## Adjusting the share of P replaced by As to set the mean nearest-neighbour distance of AlGaPN (R3m)

The aim was to find the share of P replaced by As that brings the mean nearest-neighbour distance of AlGaPN (R3m) to 2.0616 Å, within a tolerance of 0.0010 Å, on the basis of PBE calculations carried out in Quantum ESPRESSO. Runs can be carried out only at 0, 25, 50, 75 and 100 %, with no intermediate settings.

Starting at 75 %, we obtain 2.0697 Å. This is too high, and since a single run does not show which direction to take, a second run was made at 50 %, giving 2.0620 Å. With this result inside the tolerance, the search stops, having taken two runs in total.